This search looked for the biaxial strain in the (11-20) plane that gave ZnS (P6_3mc) a density of 4.17 g/cm³, within 0.01 g/cm³. The density was calculated with PBEsol, using the unnamed plane-wave code. The only settings at which runs could be carried out were -0.8, 0, +0.8 and +1.6 %.

A first run was made at 0 %. It gave 4.21 g/cm³. At this point the value was too high. From physics, stretching a crystal usually lowers its density. Following this, +0.8 % was run next and gave 4.17 g/cm³. As this was close enough to 4.17 g/cm³, the search was finished.